One at a time, candidates from 14 crystals that contain cadmium are calculated with PET-OMat-S in UPET 0.3.1 until one shows a density of 4.17 g/cm³, within 0.20 g/cm³.

Below, each candidate is listed with its mean atomic mass, which is already known.

```
candidate    structure  mean atomic mass (u)
Zn2CdS3         Cmc2_1                 56.56
ZnCdHg2S4         P3m1                 88.40
CsCdIF2           Pmmm                 82.04
MgCd             Fd-3m                 68.36
CdCu2           I4/mmm                 79.83
ScCd3Ag4         Im-3m                101.71
Zn2Cd2Te3Se       P3m1                102.17
CdPbSe2         P4/mmm                119.39
MgCdHg2Te3S         Pm                119.09
In2CdSe4        spinel                 93.99
CdPb2Te3         P-3m1                151.60
Be3Cd2TeS4         R3m                 50.77
Zn3CdSe4         P-43m                 78.05
Cd2SiGeO6          R-3                 42.15
```

Previous results for crystals that contain cadmium show mean atomic mass and density rising mostly together, those with a higher mean atomic mass having a higher density. This guides the selection.

1. For CdPbSe2, the first candidate, the calculated density is 7.33 g/cm³.
2. Since the value is too high, Zn2CdS3 is chosen next for its lower mean atomic mass of 56.56 u. It yields 4.27 g/cm³.

This crystal is therefore the one sought, and the search ends.